This search looks for the biaxial strain in the (100) plane that gives ReW (Cmmm) an in-plane stress of 7.56 GPa, within 0.90 GPa. All runs use PBE in SIESTA. Runs can only be done at the following settings: -2, -1, +1 and +2 %.

We start at −1 % and get −4.81 GPa.

Given that more stretching needs more tensile stress, and with the last value too low, the search moves on to +1 %. That run gives 4.31 GPa.

A linear estimate from the last two runs gives about +1.7 %. The nearest setting we can use is +2 %, and it gives 8.13 GPa.

That lands within the tolerance, so we are done after three runs.